Finding the biaxial strain in the (100) plane that gives ZrO2 (Pca2_1) its wanted density

This search asks at which biaxial strain in the (100) plane ZrO2 (Pca2_1) reaches a density of 5.72 g/cm³, within 0.01 g/cm³. VASP with PBE supplies the values. The available runs use 0, +1, +2 and +3 %, and nothing lies in between.

The search begins at 0 %, which gives 5.87 g/cm³. At this point the value is too high. The next run uses +1 %, because stretching a crystal usually lowers its density, and it gives 5.80 g/cm³. The last two runs, joined by a straight line, point to about +2.1 %. At +2 %, the nearest available setting, we find 5.72 g/cm³. This meets the target of 5.72 g/cm³ within the tolerance, after three runs in total.

All runs from the steps above appear in the table below, in the sequence in which they take place.

```
strain (%),density (g/cm³)
0,5.87
1,5.80
2,5.72
```